The aim is to find, among 12 crystals that contain tin, one with a mean nearest-neighbour distance of 1.96 Å (tolerance 0.03 Å). Candidates are calculated one by one using r2SCAN in VASP 6.6.1. Known values of mean atomic mass for all candidates:

| candidate | mean atomic mass (u) |
|---|---|
| ZnSnAs2 (Ama2) | 83 |
| Si3Sn2C (P321) | 56 |
| Si3Ge4Sn2C (Imm2) | 62 |
| AgSn (P3m1) | 113 |
| GaSnBr5 (Immm) | 84 |
| Rb2SnF6 (Fm-3m) | 45 |
| Ni3Sn (Fm-3m) | 74 |
| LiCdPtSn (F-43m) | 108 |
| CuAgSn (I4mm) | 97 |
| Li2SnTe3 (Cc) | 86 |
| SiGe3Sn2 (P3m1) | 81 |
| CoSnF6 (Fm-3m) | 36 |

Earlier work on crystals that contain tin suggests that their mean atomic masses and mean nearest-neighbour distances mostly rise together, a higher mean atomic mass going with a larger mean nearest-neighbour distance. That guided the selection here. Starting with LiCdPtSn, the calculated mean nearest-neighbour distance is 2.83 Å. As the result exceeds the target, the next candidate has a lower mean atomic mass. CoSnF6 (36 u) yields 1.98 Å. That matches 1.96 Å closely enough, so the search stops after two runs.